Task: find which of 10 crystals of space group I4/m has a volume per atom of 10.652 Å³, within 0.200 Å³. The volume per atom is calculated for one candidate at a time with PBEsol in SIESTA. The following table gives the mean atomic mass of every candidate, known in advance.

\begin{tabular}{lr}
\hline
candidate & mean atomic mass (u) \\
\hline
ZnIn2GeO6 & 46.36 \\
Sr2NbRuO6 & 46.52 \\
ZnAl2GeO6 & 28.80 \\
CoNi4Si10 & 38.30 \\
Li4WO4 & 30.62 \\
ZnGa2GeO6 & 37.34 \\
Sr2TiMoO6 & 41.51 \\
Sr2ZrTiO6 & 41.03 \\
Ag4TeSe5 & 95.39 \\
Ba2CaWO6 & 59.46 \\
\hline
\end{tabular}

In earlier results on crystals of space group I4/m, mean atomic masses and volumes per atom mostly rise together, a higher mean atomic mass going with a larger volume per atom. The search relies on this.

The first candidate is Ba2CaWO6, with a volume per atom of 14.659 Å³.

The result lies above the target, so the search moves to a lower mean atomic mass. ZnGa2GeO6, at 37.34 u, gives 10.678 Å³.

The crystal therefore meets the target 10.652 Å³, which completes the search.